Calculations with mBJ, performed in VASP 6.6.1, are used to locate the biaxial strain in the (100) plane at which ScAl3O6 (Cm) has a minimum direct gap of 5.55 eV, within 0.01 eV. The crystal structures used here had previously been relaxed with r2SCAN. Within this study, a crystal can be computed at 0, +1.2, +2.4 and +3.6 % only.

An initial run is made at 0 %, and it gives 5.60 eV. With the extreme setting of the first run giving too high a result, every remaining candidate lay on a single side of it. Of these, +2.4 % was tried next, and the calculation returned 5.51 eV. On a linear estimate from the last two runs, the target lies near +1.3 %. The nearest setting on offer is +1.2 %, with a result of 5.55 eV. This meets the target within the tolerance, and three runs were needed in all.